To find which of 15 crystals that contain lead has a minimum direct gap of 1.10 eV within 0.08 eV, we run PBE+rVV10L calculations in VASP 6.6.1, one candidate at a time. Earlier calculations give the mean nearest-neighbour distance of each candidate, as listed below.

| candidate | structure | mean nearest-neighbour distance (Å) |
|---|---|---|
| ZrPbBr2O2 | P4mm | 2.5089 |
| Pb6Te3SeS2 | P31m | 2.9476 |
| PbAs2Te2O2 | R-3m | 2.5825 |
| ZrTiPb2O6 | P4/mmm | 2.1534 |
| Ba3Hf2PbO9 | P4/mmm | 2.2755 |
| Sr2TiPbO6 | P4mm | 2.1138 |
| PbAs2Te2Se2 | R-3m | 2.8729 |
| PbZrO3 | cubic perovskite | 2.2591 |
| Pb2TeSe | P3m1 | 3.0290 |
| Si5PbN8 | F-43m | 1.8741 |
| HfPbO3 | P4mm | 2.1526 |
| PbAs2Te2S2 | R-3m | 2.8092 |
| HfTiPb2O6 | P4/mmm | 2.1505 |
| PbTe | rock salt | 3.2569 |
| PbSe | rock salt | 3.0873 |

Earlier work on crystals that contain lead suggests a helpful rule for them: where the mean nearest-neighbour distance is larger, the minimum direct gap is mostly smaller. This guides the choice.

Starting with HfPbO3, the calculation gives 2.60 eV. The last result is too high, which points to a crystal with a larger mean nearest-neighbour distance. For Pb6Te3SeS2, with 2.9476 Å, we get 0.98 eV. The last two results, joined by a straight line, suggest a mean nearest-neighbour distance of about 2.8887 Å. The closest remaining match is PbAs2Te2Se2, with 2.8729 Å, giving 0.21 eV. This moves away from the target despite the rule of thumb, a reminder that the mean nearest-neighbour distance is only a rough guide. We continue with PbAs2Te2Se2 set aside. Since the result is below the target, the next candidate should have a smaller mean nearest-neighbour distance. We pick Ba3Hf2PbO9 (2.2755 Å), which gives 1.05 eV. This crystal fits the target of 1.10 eV, which ends the search.